I wanted one of 11 films that contain chlorine with an electron affinity of 3.65 eV, within 0.10 eV. The candidates were calculated one by one with PBE0@PBE in GPAW. The structures themselves come from an earlier relaxation with r2SCAN, not with the method used here.

Earlier calculations give the following band gap for the candidates:

| candidate | crystal structure | film | band gap (eV) |
|---|---|---|---|
| CsClO4(001) | F-43m | 8.1 Å | 8.09 |
| NaCl(001) | rock salt | 5.6 Å | 7.16 |
| KCl(110) | CsCl type | 10.6 Å | 6.25 |
| Rb2SnCl6(111) | Fm-3m | 11.7 Å | 4.85 |
| BaCl2(001) | Pnma | 9.4 Å | 7.26 |
| Ba2TlPCl2(11-20) | P-6m2 | 6.7 Å | 1.50 |
| BaClF(100) | P4/nmm | 8.7 Å | 7.02 |
| Li3ICl2(110) | I4/mmm | 5.5 Å | 6.80 |
| KClO3(010) | P2_1/m | 8.4 Å | 7.46 |
| AgCl(001) | rock salt | 8.2 Å | 3.34 |
| Cs2TeCl6(111) | Fm-3m | 18.1 Å | 4.20 |

Among films that contain chlorine, the earlier data show band gap and electron affinity mostly moving in opposite directions: a larger band gap usually means a smaller electron affinity. The choice of candidates follows that.

Starting with Rb2SnCl6(111), the calculated electron affinity is 3.45 eV. That's below the target. Next is Cs2TeCl6(111), whose band gap is smaller at 4.20 eV, and it gives 2.70 eV. Cs2TeCl6(111) went in the opposite direction to what the band gap suggested, so the band gap is only a rough guide. Since the result is below the target, I picked a crystal with a smaller band gap, AgCl(001) with 3.34 eV, and got 3.69 eV. It's within the tolerance, so this is the one. Total: three runs.